Choosing from films with (100) faces on the basis of work function

Among 11 films with (100) faces, one is sought whose work function lies within 0.04 eV of 4.28 eV. The work function is obtained candidate by candidate from PBE calculations in GPAW.

Earlier calculations give the mean nearest-neighbour distance of every candidate, as set out in the following table.

```
candidate	crystal structure	film	mean nearest-neighbour distance (Å)
Ga3Co(100)	P4_2/mnm	9.4 Å	2.3831
TiGe2(100)	Fddd	3.8 Å	2.5440
VWSi4(100)	C2/m	11.8 Å	2.5370
RuSe2(100)	Pnnm	4.9 Å	2.3688
Al2Cd(100)	–	9 Å, Cd at the surface	2.8150
Fe2SiGe(100)	P2_1	13.7 Å	2.3513
V2SeO3(100)	–	9 Å, Se at the surface	1.9482
Si2GeSnC2(100)	I-4m2	7.0 Å	2.0248
Ca2As(100)	I4/mmm	6.9 Å	3.0294
V2Ga5(100)	P4/mbm	9.0 Å	2.5976
Pd2SiGe(100)	Pmma	4.9 Å	2.4941
```

The choice is guided by earlier results for films with (100) faces, in which a larger mean nearest-neighbour distance is mostly accompanied by a smaller work function. For Ca2As(100), the first candidate, the work function comes out at 2.90 eV. The result falls short of the target. The next candidate is therefore Fe2SiGe(100), whose mean nearest-neighbour distance is smaller at 2.3513 Å, and it yields 4.41 eV. A linear estimate from the last two results places the target near a mean nearest-neighbour distance of 2.4097 Å. The closest remaining candidate is Ga3Co(100), at 2.3831 Å, which yields 4.38 eV. The result exceeds the target. The next candidate is therefore Pd2SiGe(100), whose mean nearest-neighbour distance is larger at 2.4941 Å, and it yields 4.67 eV. Pd2SiGe(100) does not follow the expected tendency: its result moves away from the target, so factors other than the mean nearest-neighbour distance play a part. With the result above the target, V2Ga5(100) follows, having a mean nearest-neighbour distance of 2.5976 Å, which is larger. Its result is 4.29 eV. The result falls within the tolerance of the target, so this is the crystal being sought.